At what share of Al replaced by Ga does the birefringence of AlBN2 (P3m1) come to 0.0584, within 0.0040? I answered this with PBEsol calculations in VASP. For this part of the report, the only settings that could be modelled were 0, 33.3, 66.7 and 100 %.

I started at 100 %, which gives 0.0849.

The first run used the setting at one end of the available range, and the value it gave was too high. This meant that only the settings on one side of it were left to try, so the next run used 66.7 %, which gave 0.0569. This is close enough to 0.0584 to meet the tolerance, and so the search ended.